Which of 15 crystals of space group C2 has a minimum direct gap of 8.05 eV, within 0.20 eV? The minimum direct gap is calculated for one candidate at a time with PBE0@PBE in GPAW. The geometries come from a prior relaxation with PBEsol, a method other than the one used for the properties.

The mean atomic mass of each candidate is already known and is listed below.

```
candidate   mean atomic mass (u)
ZnHg2Te3                  141.56
SiGe3O8                    31.16
Nb2ZnCdS7                  53.46
Sn2CO6                     38.38
MgIn2Se2S2                 68.00
AlIn4As3P2                 77.30
CdHg2S3                   101.63
ZrSi2O6                    27.04
Cd6TeSe3S2                 91.92
LaYNb2O8                   45.13
K2Hg3Ge2S8                 72.11
Si2SnO6                    30.10
LuYSi2O7                   39.28
Si3CO8                     18.69
MgZn4CdS6                  49.22
```

In earlier results for crystals of space group C2, those with a higher mean atomic mass mostly had a smaller minimum direct gap. This trend is used to decide which candidate to try next.

We start with Si3CO8. Its minimum direct gap comes out as 8.66 eV. Since the value is too high, the next crystal should have a higher mean atomic mass. The choice is ZrSi2O6, at 27.04 u, and it yields 7.99 eV. The result matches the target of 8.05 eV within the tolerance, and this crystal is the one sought. The search ends after two runs.